Solution: tuning the mean nearest-neighbour distance of AuSn2Sb2 (C222) through the strain along [100] under uniaxial stress

Here I determine the strain along [100] under uniaxial stress at which AuSn2Sb2 (C222) reaches a mean nearest-neighbour distance of 2.890 Å, within 0.002 Å, by calculation with PBEsol in the unnamed plane-wave code. I can only carry out calculations at -2.25, -1.5, -0.75 and 0 % and at no other setting.

The first run, at 0 %, gives 2.900 Å. So far the value is too high. From physics, stretching a crystal usually moves its atoms apart. I therefore continue with -0.75 %, and the result is 2.889 Å. The result lies within the tolerance, and I end the search. I estimate by interpolation between the runs that exactly 2.890 Å corresponds to about -0.682 %.